To find the biaxial strain in the (0001) plane that brings the density of GaSe (P6_3/mmc) to 4.910 g/cm³ within 0.009 g/cm³, a series of PET-OMat-S+D3(BJ) calculations was run in UPET 0.3.1. Calculations are, however, available only at -0.8, 0, +0.8 and +1.6 %, so the answer must be drawn from these settings alone.

At 0 %, the calculation yields 5.023 g/cm³.

Because stretching a crystal usually lowers its density, a value that is too high indicates which side of the range to explore. The next run, at +1.6 %, yields 4.907 g/cm³. This falls within the tolerance, and the search concludes after two runs.